At which share of Se replaced by S does the longitudinal speed of sound of KLiSe (P4/nmm) come to 4.86 km/s, within 0.07 km/s? Calculations with PET-OMAD-S in UPET answer this. The settings that can be run are 0, 25, 50, 75 and 100 %, and nothing in between.

Starting at 50 %, the result is 4.38 km/s.

At this point the result is too low, but one run cannot show the direction. A second run at 100 % yields 5.08 km/s.

From a linear estimate based on the last two runs, the target lies near 84 %. The closest setting we can use is 75 %, giving 4.72 km/s.

The search ends without a match. The settings 75 % and 100 % are next to each other among those available, and 4.86 km/s falls between their results, but neither result is within the tolerance. The nearest is 75 % at 4.72 km/s, and a linear interpolation puts the target at roughly 85 %.